Which of 8 crystals of space group P4/mmm that contain nitrogen has a density of 6.2 g/cm³, within 0.1 g/cm³? We answer this by calculating the density of one candidate after another with GFN1-xTB in tblite. The candidates and their known mean atomic mass are as follows.

```
candidate   mean atomic mass (u)
Ti4CN3                     30.69
ZrTi3N4                    36.36
B2PN                       16.65
Ti2CN                      30.44
V2CN                       31.98
TiVCN                      31.21
HfTiV2C2N2                 47.53
HfTi3N4                    47.26
```

The choice of candidates follows a trend from earlier results for crystals of space group P4/mmm that contain nitrogen: a higher mean atomic mass mostly comes with a higher density.

1. As the first candidate, ZrTi3N4 has a density of 6.4 g/cm³.
2. This is above the target, so a crystal with a lower mean atomic mass is next: V2CN, with 31.98 u. It gives 6.2 g/cm³.

This crystal is therefore the one sought, found after two runs.